This study seeks the biaxial strain in the (001) plane that brings the effective hole mass of CsSb2Se4 (P-1) to 0.64 mₑ, within 0.01 mₑ, by means of r2SCAN calculations with VASP 6.6.1. The geometries used here were obtained from an earlier relaxation with PBEsol. Calculations could be carried out only at 0, +1, +2 and +3 %.

At 0 %, the first result is 0.57 mₑ. A result that is too low at the outermost setting leaves only one direction open. The subsequent run therefore used +1 %, for which the value was 0.60 mₑ. A straight line through the last two runs reaches the target at approximately +2.3 %. The nearest available setting, +2 %, gives 0.63 mₑ. The value thus meets the target of 0.64 mₑ within the stated tolerance, and the search ends here after three runs.